## Finding the biaxial strain in the (0001) plane at which W4Se5S3 (P3m1) reaches a target minimum direct gap

We want to know at which biaxial strain in the (0001) plane the minimum direct gap of W4Se5S3 (P3m1) comes to 1.06 eV, allowing 0.03 eV either way. LDA calculations in SIESTA 5.4.2 will tell us. Before these calculations, all structures were relaxed with PBE+D3(BJ). You can only run the calculation at the following settings: -2, -1, 0, +1 and +2 %.

Starting at 0 %, we obtain 1.34 eV. That is too high. One run does not show which way to go, so the second run is at -2 %. It gives 1.65 eV. From a straight line through the last two points, the target should lie near +1.8 %. The closest setting we can use is +2 %, and there the result is 1.08 eV. We are within the tolerance now, so the search stops here after three runs.